Goal: find the strain along [0001] under uniaxial stress at which AlGa2P3 (P3m1) has a transverse strain of 0.226 %, give or take 0.040 %. Method: PBEsol in VASP. Calculations were possible at -2, -1, +1 and +2 %, and at no other settings.

Starting point +1 %, result −0.193 %. The value so far is too low. Since a crystal that is stretched in one direction usually shrinks across it, the next run goes to −2 %, which gives 0.416 %. A straight line through the last two runs reaches the target at about −1.1 %. The nearest available setting is −1 %, which gives 0.202 %. Close enough to the target of 0.226 %. Done after three runs.

A summary of each run follows, listed in the order it was done.

```
strain (%)  transverse strain (%)
1                          −0.193
−2                          0.416
−1                          0.202
```